### Which of the crystals that contain antimony has the elastic constant C12 we are after

The question was which of 11 crystals that contain antimony has an elastic constant C12 of 54 GPa, within 2 GPa. I calculated the elastic constant C12 one candidate at a time with PET-OMat-S in UPET.

Here is the volume per atom for each candidate, taken from earlier calculations:

```
candidate,structure,volume per atom (Å³)
CuSbS2,R-3m,19.02
Ga2SbP,P-4m2,25.24
Ga4In4BiSb3As4,R3m,30.23
Mg6SbPN2,P4/mmm,15.73
Ga4InSb4P,R3m,29.44
SnSb,rock salt,29.50
AlGaIn3Sb5,R3m,33.95
CaCu4Sb12,Im-3,25.52
GaIn2Sb2P,P3m1,30.94
Ga3BSbP3,P3m1,20.20
In2SbAs,P3m1,33.13
```

For crystals that contain antimony, previous results suggest that the volume per atom and the elastic constant C12 mostly move in opposite directions. Candidates with a larger volume per atom should therefore have a lower elastic constant C12, and I chose on that basis.

GaIn2Sb2P came first and gave 28 GPa. The value was below the target. Going to a smaller volume per atom meant Ga3BSbP3, at 20.20 Å³, which gave 45 GPa. That is too low, so the next candidate needed a smaller volume per atom: Mg6SbPN2, with 15.73 Å³. It gave 55 GPa. That puts it within the tolerance, so I stopped the search with this crystal.